We want to know at what biaxial strain in the (100) plane the volume per atom of HfTi3O8 (Cm) comes to 12.76 Å³, give or take 0.01 Å³. To find out, we run PW91 in SIESTA. Calculations are limited to this set: -1.5, -1, -0.5 and 0 %.

The first run, at 0 %, gives 12.83 Å³. The result so far is too high. Since stretching a crystal usually gives it more volume, the next run uses −1 %, which gives 12.70 Å³. A linear estimate from the last two runs points to about −0.54 %. We take −0.5 %, the closest available setting, and get 12.76 Å³. That falls within the tolerance, so the search is finished.